### Finding the biaxial strain in the (010) plane at which Ta7NbC2N2 (Pm) reaches a given mean nearest-neighbour distance

The question is at which biaxial strain in the (010) plane the mean nearest-neighbour distance of Ta7NbC2N2 (Pm) reaches 2.120 Å, within 0.003 Å. I answered it with PBEsol calculations in the unnamed code. The available settings for runs are -3.6, -2.4, -1.2 and 0 %, and no others.

Starting at 0 % gives 2.158 Å.

The value so far is too high. Since stretching a crystal usually moves its atoms apart, the next run was -1.2 %, which gave 2.141 Å.

A straight line through the last two runs reaches the target at about -2.7 %. The nearest available setting is -2.4 %, which gives 2.120 Å.

That is within the tolerance of the target, so the search ends here.